Screening crystals of space group P6_3/mmc by density

We have been working through 9 crystals of space group P6_3/mmc to find one with a density of 5.4 g/cm³, within 0.4 g/cm³, by calculating the density of each candidate in turn with PBEsol in the unnamed plane-wave code.

The table below gives the mean atomic mass of each candidate, which was known before the search began.

| candidate | mean atomic mass (u) |
|---|---|
| Mn3Ir | 89.26 |
| YN | 51.46 |
| VI3 | 107.91 |
| Se | 78.97 |
| CuScO2 | 35.12 |
| Hf2CS | 100.26 |
| Re3Pd | 166.26 |
| Hf2O | 124.33 |
| ZrV2 | 64.37 |

The selection was guided by the trend seen earlier for crystals of space group P6_3/mmc, in which a higher mean atomic mass mostly comes with a higher density. The first candidate was CuScO2, whose density came out as 4.7 g/cm³. This is too low, so we turned next to a crystal with a higher mean atomic mass, namely YN, whose mean atomic mass is 51.46 u. It gave 5.1 g/cm³. With this result the sought crystal had been found, and no further candidates were examined.